Our goal here: a volume per atom of 16.37 Å³ for GdBi2ClO4 (P4/mmm), within 0.03 Å³, by choosing the right biaxial strain in the (001) plane. All runs are done with PBEsol in VASP. Calculations are limited to this set: -3, -2, -1 and 0 %.

Starting at -2 %, we obtain 16.17 Å³. The result so far is too low. Since stretching a crystal usually gives it more volume, the next run uses -1 %, which gives 16.37 Å³. That is close enough to 16.37 Å³, and the search ends after two runs.